Aim: find the share of Al replaced by Ga at which the elastic constant C44 of Al2PN (P3m1) reaches 46.9 GPa, within 0.4 GPa. Calculations with PET-OMAD-S in UPET answer this. Only the settings 0, 25, 50, 75 and 100 % can be computed.

Start at 0 %. The run gives 35.2 GPa. The first run used a setting at one end of the range. Its value was too low. Only settings on one side remain. The next run uses 50 %. It gives 45.9 GPa.

The value moved toward the target but did not reach it. So the run at 100 % goes further. It gives 49.2 GPa. Drawing a straight line through the last two results points to about 65 %. The next run is at 75 %, the nearest possible. It gives 47.0 GPa. This is within the tolerance. The search ends.